Tuning the volume per atom of Zn2Hg3Te3Se2 (R3m) by strain along [11-20] under uniaxial stress

We ask at which strain along [11-20] under uniaxial stress the volume per atom of Zn2Hg3Te3Se2 (R3m) reaches 31.241 Å³, within 0.030 Å³, and answer with PBE calculations in the unnamed code. Runs are available at -2.4, -1.2, 0, +1.2 and +2.4 % and at no other setting.

The search begins at 0 %, which gives 31.357 Å³.

The value so far is too high. Since stretching a crystal usually gives it more volume, the search moves to -1.2 %, which gives 31.227 Å³.

The value is close enough to the target, so the search concludes after two runs.

Interpolation between the calculated points gives about -1.07 % for exactly 31.241 Å³.